The aim is to find the strain along [001] under uniaxial stress at which Al3In3As5P (Cm) has a mean nearest-neighbour distance of 2.4661 Å, within 0.0010 Å. Each run is a PBEsol calculation in VASP 6.6.1. The choice of setting is restricted to -4.5, -3, -1.5 and 0 %.

A first calculation at -3 % yields 2.4741 Å.

The current value is too high. Since stretching a crystal usually moves its atoms apart, the next run uses -4.5 %, which gives 2.4665 Å.

That meets the target of 2.4661 Å. Search complete.